**Finding the strain along [111] under uniaxial stress that gives AlP (zinc blende) the desired volume per atom**

At which strain along [111] under uniaxial stress does the volume per atom of AlP (zinc blende) come to 20.41 Å³, within 0.02 Å³? The question was answered with PBEsol calculations carried out in GPAW 26.7.0. Runs are available at -1, 0, +1 and +2 % and at no other settings, which means the setting in question can only be one of these.

The first run, at 0 %, gives 20.53 Å³.

It is known that stretching a crystal usually gives it more volume. With the current value too high, this pointed the search toward −1 %, and the run there gave 20.41 Å³.

That is close enough to 20.41 Å³ to fall within the tolerance, and no further runs were needed.